At which thickness of a film with (110) faces does the minimum direct gap of AlP (zinc blende) come to 2.88 eV, within 0.05 eV? Runs with r2SCAN in VASP 6.6.1 were made to find out. Runs were possible only at the following settings: 3.9, 7.7, 11.6 and 15.5 Å.

At 15.5 Å, the first run gave 1.97 eV.
After the first run at an extreme setting gave a value that was too low, the search was limited to settings on one side. The result for 7.7 Å was 2.13 eV.
This moved toward the target without reaching it, so the search went further, to 3.9 Å, which gave 2.90 eV.
That met the target of 2.88 eV within the tolerance, so the search stopped.